# Searching crystals of space group Fm-3m that contain oxygen for a target lattice parameter a

Using GPAW with PBEsol, lattice parameter a is calculated candidate by candidate to find which of 13 crystals of space group Fm-3m that contain oxygen reaches 7.862 Å within 0.030 Å.

Below, the candidates are listed with their known mean atomic mass.

```
candidate  mean atomic mass (u)
Ba2YBiO6                   66.9
TiPb2BiO6                  76.7
Sr2MgWO6                   47.9
ZrTiGe2O6                  38.0
SnAsO3                     48.3
Ba2CoMoO6                  52.6
Sr2HfPbO6                  65.7
Ca2TiMnO6                  27.9
LaLuAl2O6                  46.4
Sr2ScTaO6                  49.7
Sr2TaAlO6                  47.9
Ca2ReWO6                   54.6
Fe2SnPbO6                  53.4
```

For crystals of space group Fm-3m that contain oxygen, earlier results show that a higher mean atomic mass mostly goes with a larger lattice parameter a. This trend guides the choice of the next candidate.

The calculation for Ba2CoMoO6 comes first and returns 8.004 Å.

A lower mean atomic mass is needed, and LaLuAl2O6 (46.4 u) is calculated next, returning 7.453 Å.

Following a straight line through the last two results points to a mean atomic mass of roughly 51.0 u. The nearest candidate, Sr2ScTaO6 with 49.7 u, gives 8.073 Å.

Linear estimation from the latest pair suggests a mean atomic mass near 48.6 u, so SnAsO3 (48.3 u) is next, yielding 7.870 Å.

Matching the target of 7.862 Å, this crystal is the one sought, found after four runs.